### Finding the biaxial strain in the (001) plane that gives Ag2PdSn (Pm) its wanted density

This search asks at which biaxial strain in the (001) plane Ag2PdSn (Pm) reaches a density of 10.105 g/cm³, within 0.009 g/cm³. SevenNet with SevenNet-l3i5 supplies the values. Only the settings -2, -1, 0, +1 and +2 % are available for a run, and the search stays within them.

The first run, at 0 %, gives 10.015 g/cm³. So far the value is too low. We know that stretching a crystal usually lowers its density. This points to -2 % as the next setting, and it yields 10.125 g/cm³. The runs at -2 % and 0 % enclose the target. A run at -1 %, in between, yields 10.078 g/cm³. Between -2 % and -1 %, which sit next to each other among the settings, the result crosses 10.105 g/cm³. Neither value lies within the tolerance, so the search ends without a match. -2 % gives the nearest result, 10.125 g/cm³. Interpolating linearly, the target falls at about -1.6 %.